At what pressure does the change in volume per atom of ReMoP2Cl2 (P-6m2) come to -5.127 % within 0.200 %? I determined this with PBE+D3(BJ) calculations in VASP 6.6.1. The available runs cover 1, 2, 3 and 4 GPa and nothing in between.

I start at 3 GPa and get -4.054 %. The value is too high. With a single run I cannot tell the direction, so I make a second run at 4 GPa, which gives -5.131 %. That is close enough, so no further runs were needed.